This entry searches 13 crystals that contain potassium for a band gap of 3.221 eV within 0.100 eV, calculating one candidate at a time by HSE06 in VASP. Before these calculations I relaxed the crystal structures with a different method, PBEsol. I list the candidates with their mean atomic mass, which is known in advance.

| candidate | structure | mean atomic mass (u) |
|---|---|---|
| K2NiO2 | I4/mmm | 33.8 |
| CsK3Ag4O4 | Imm2 | 62.1 |
| K7NaSe4 | P-43m | 51.0 |
| K2Li8NbVO10 | P1 | 19.9 |
| KNaTaNbO6 | Pmmm | 43.2 |
| KZnSb | P4/nmm | 75.4 |
| KIn3Sb2Te2 | P-4m2 | 110.3 |
| K4ZnCd3O6 | P1 | 46.8 |
| K3LiGe4 | Pnma | 51.8 |
| KNaI2 | R-3m | 79.0 |
| KSbO3 | Fd-3m | 41.8 |
| KLaTi2O6 | P4/mmm | 37.0 |
| RbKMnF4 | I4mm | 36.5 |

For crystals that contain potassium, earlier results show that a smaller band gap mostly comes with a higher mean atomic mass. This guides my choice among the candidates.

For K3LiGe4, the first candidate, the result is 1.785 eV. To bring the value up I take K2Li8NbVO10, whose mean atomic mass of 19.9 u is lower. It yields 3.800 eV. A linear estimate from the last two results places the target near a mean atomic mass of 29.1 u. The closest remaining candidate is K2NiO2 (33.8 u). It gives 3.607 eV. Too high. I therefore pick KSbO3, whose mean atomic mass is higher at 41.8 u, and obtain 3.083 eV. From the last two results, a straight line points to a mean atomic mass of about 39.7 u. I take KLaTi2O6, whose mean atomic mass of 37.0 u is the closest remaining, and get 3.283 eV. This crystal fits 3.221 eV, and it ends the search after five runs.